This entry searches 8 crystals that contain zirconium for one with an elastic constant C11 of 151.03 GPa, allowing 10.00 GPa. I calculate candidates in turn with PET-OMAD-S, using UPET. The following table shows the volume per atom of the candidates, as obtained in earlier calculations.

| candidate | structure | volume per atom (Å³) |
|---|---|---|
| ZrTaNb2N4 | P-6m2 | 10.7 |
| ZrZn | CsCl type | 17.8 |
| ZrIr3 | Cu3Au type | 15.2 |
| Zr3HfWC5 | R3m | 12.0 |
| Zr4AuP | P4/mcc | 19.3 |
| Zr4C3N | Pm-3m | 12.5 |
| ZrTaCN | P4/mmm | 11.4 |
| ZrPdSn | half-Heusler | 20.9 |

For crystals that contain zirconium, those whose volume per atom is larger have mostly had an elastic constant C11 that is lower, according to earlier results. That guides which candidate comes next.

The calculation for Zr3HfWC5, the first candidate, gives 457.98 GPa.

That is too high, so the next candidate should have a larger volume per atom: Zr4AuP, with 19.3 Å³. It gives 154.68 GPa.

This is the crystal that was looked for, so the search ends here.